Candidate selection for a required Fermi velocity among crystals of space group Amm2 that contain boron

We require a crystal, from 8 crystals of space group Amm2 that contain boron, whose Fermi velocity is 2.8 ×10⁵ m/s (tolerance 0.1 ×10⁵ m/s). Each candidate is calculated in turn with VASP at the LDA level. The table below lists the volume per atom of every candidate, as obtained in earlier calculations.

| candidate | volume per atom (Å³) |
|---|---|
| HfWB2 | 11.05 |
| FeNiB2 | 7.56 |
| NiCuBC | 8.11 |
| CuRuBC | 8.83 |
| NbWB2 | 10.55 |
| CoCuBC | 7.87 |
| CrWB2 | 9.13 |
| FePdB2 | 8.78 |

The selection draws on earlier results for crystals of space group Amm2 that contain boron, in which a larger volume per atom has mostly been accompanied by a higher Fermi velocity. The first calculation, for CuRuBC, yields 3.6 ×10⁵ m/s. Being too high, this points towards a smaller volume per atom. The candidate NiCuBC, with a volume per atom of 8.11 Å³, gives 3.5 ×10⁵ m/s. The value exceeds the target. We therefore moved to FeNiB2, whose volume per atom is smaller at 7.56 Å³, and obtained 2.3 ×10⁵ m/s. The straight line through the two latest results meets the target at a volume per atom of about 7.79 Å³. Among the remaining crystals CoCuBC, with 7.87 Å³, is closest, and its result is 2.7 ×10⁵ m/s. That matches the target of 2.8 ×10⁵ m/s, so this is the crystal being looked for.